Which of these 11 crystals of space group P-4m2 has a shear modulus of 34.64 GPa, within 2.00 GPa? We find out by calculating one candidate after another with PBEsol in VASP 6.6.1. Known volumes per atom of the candidates, from earlier calculations:

```
candidate   volume per atom (Å³)
In3AgP2Te2                 28.99
CdZnS2                     21.87
Al3InP4                    21.59
ScAlP2                     22.91
Si5Ge3                     20.94
GeSnPb2                    34.77
ScAlAs2                    25.34
ScAlN2                     12.31
AlIn5P6                    24.47
ZnCdTe2                    30.96
Zn4Te3Se                   26.50
```

For crystals of space group P-4m2, earlier results point one way: a larger volume per atom mostly comes with a lower shear modulus. The choice of candidate follows this.

1. The first crystal calculated is GeSnPb2. Result: 16.01 GPa.
2. Too low, so we go to a smaller volume per atom: In3AgP2Te2 (28.99 Å³), which gives 19.76 GPa.
3. Too low. So next a crystal with a smaller volume per atom: AlIn5P6, whose volume per atom is 24.47 Å³. It gives 34.10 GPa.

This crystal meets the condition, and the search ends here.